The task is to find the share of Pd replaced by Au at which Pd (fcc) has a shear modulus of 40.94 GPa. A deviation of 1.00 GPa is allowed. Each run is a calculation with EAM, done in LAMMPS 22 Jul 2025. Calculations are available only at 0, 25, 50, 75 and 100 %.

At 75 %, the first calculation gives 33.56 GPa. This is too low. One run does not show which way to go. So a second run is made at 25 %. It gives 41.52 GPa. This is within the tolerance, so the search ends. If we interpolate between the runs, the value 40.94 GPa lies at about 28.6 %.